### Setting the mean nearest-neighbour distance of In2AuSb2 (P-1) through the biaxial strain in the (001) plane

Calculations with PBEsol in VASP 6.6.1 are used to find at which biaxial strain in the (001) plane the mean nearest-neighbour distance of In2AuSb2 (P-1) comes to 2.8535 Å, within 0.0009 Å. Runs are possible only at -1.5, -0.75, 0, +0.75 and +1.5 %.

The search begins at −0.75 %, which gives 2.8515 Å. So far the value is too low. We know that stretching a crystal usually moves its atoms apart. The search therefore moves to 0 % and obtains 2.8559 Å. −0.75 % and 0 % are neighbours, and the target of 2.8535 Å falls between their results. Neither is within the tolerance. No setting meets the target. The nearest result is 2.8515 Å, from −0.75 %. Linear interpolation puts the target at about −0.41 %.